**Selecting from crystals of space group I-4 by volume per atom**

Here the search runs over 12 crystals of space group I-4, seeking a volume per atom of 11.770 Å³ within 0.700 Å³. We compute one candidate at a time, with LDA in VASP. As a guide, the following table lists the mean atomic mass of each candidate, which is known beforehand.

| candidate | mean atomic mass (u) |
|---|---|
| Zn2GeSnAs4 | 77.72 |
| Ca2WMoO8 | 40.66 |
| AlGa4As5 | 68.05 |
| ZnAu2SiSe4 | 100.41 |
| In5As4P | 90.48 |
| BAsO4 | 24.95 |
| MgZnCdHgTe4 | 114.14 |
| AlInCu2Te4 | 97.41 |
| Al5As4P | 46.56 |
| GeSn5N8 | 55.59 |
| AlGaAg2Te4 | 102.86 |
| Cu2ZnSnS4 | 54.93 |

In earlier results for crystals of space group I-4, candidates with a higher mean atomic mass have mostly had a larger volume per atom, which points the search in a useful direction.

We calculate AlGa4As5 first and obtain 22.189 Å³. That is too high, so next we take a crystal with a lower mean atomic mass: BAsO4, whose mean atomic mass is 24.95 u. It gives 11.169 Å³. That matches 11.770 Å³ within the tolerance, so this crystal is the one sought, found after two runs.